Which of the 13 crystals that contain cadmium reaches a volume per atom of 17.5 Å³, within 0.7 Å³, follows from calculations with PBE in Quantum ESPRESSO, run for one candidate at a time.

The candidates and their known mean atomic masses are as follows.

\begin{tabular}{lrr}
\hline
candidate & structure & mean atomic mass (u) \\
\hline
Cd2As2O7 & C2/m & 44.2 \\
ZnCd3S4 & P-4m2 & 66.4 \\
Cd5HgTe4Se2 & P3m1 & 119.2 \\
Ba2CdGeO5 & Pmm2 & 60.0 \\
CdPbCl4 & P4/mmm & 76.9 \\
MgCd7O8 & R3m & 58.7 \\
Cd2Hg2Te2SeS & Pmm2 & 124.0 \\
ZnCd2SeS2 & Imm2 & 72.2 \\
Cd2Cu2N & P4/mmm & 73.2 \\
Cd2TeS & P-4m2 & 96.1 \\
ZnCd2CuO4 & P3m1 & 52.2 \\
MgCd2TeSe2 & P3m1 & 89.1 \\
CdGeP2 & I-42d & 61.7 \\
\hline
\end{tabular}

In earlier results for crystals that contain cadmium, the volume per atom is mostly larger when the mean atomic mass is higher. The candidates are chosen with this in mind.

The search starts with Cd5HgTe4Se2, whose volume per atom comes out at 34.3 Å³.

That is too high, so the next candidate has a lower mean atomic mass: CdGeP2, with a mean atomic mass of 61.7 u. It gives 23.1 Å³.

The result exceeds the target. The search moves to a lower mean atomic mass and takes Cd2As2O7 (44.2 u), which gives 14.6 Å³.

A straight line through the last two results puts the target at a mean atomic mass of about 50.2 u. Among the remaining candidates, ZnCd2CuO4 comes nearest (52.2 u) and gives 14.4 Å³.

ZnCd2CuO4 moves the result away from the target, which shows that the mean atomic mass alone does not decide the outcome. Since the value lies below the target, the search picks Ba2CdGeO5, whose mean atomic mass of 60.0 u is higher. It gives 17.3 Å³.

The crystal therefore fits the target, which ends the search.